Using SIESTA with PBEsol+D3, the minimum direct gap is calculated for candidates from 12 crystals of two elements, one at a time, until one reaches 1.391 eV within 0.200 eV.

The volume per atom of each candidate is known from earlier calculations and is listed below.

```
candidate           volume per atom (Å³)
SiC (wurtzite)                     10.42
SiC (zinc blende)                  10.42
SrO (rock salt)                    16.60
Ga2O3 (C2/m)                       10.54
SnO2 (rutile)                      12.45
AlSb (zinc blende)                 29.20
ZnF2 (rutile)                      11.48
CO2 (P6_222)                        8.12
ZnTe (P6_3mc)                      28.24
ZnO (P4_2/mnm)                     12.13
BN (zinc blende)                    5.90
CdS (zinc blende)                  24.27
```

In earlier work on crystals of two elements, those with a larger volume per atom were mostly found to have a smaller minimum direct gap. Candidates are picked with this in mind.

1. A first calculation, for SiC (zinc blende), returns 4.452 eV.
2. This is too high, so a crystal with a larger volume per atom comes next: SrO, whose volume per atom is 16.60 Å³. It gives 3.224 eV.
3. Linear estimate from the last two results: volume per atom about 25.82 Å³. Closest remaining candidate: CdS, at 24.27 Å³. Result: 1.261 eV.

The result is within tolerance of the target, which identifies this as the crystal sought.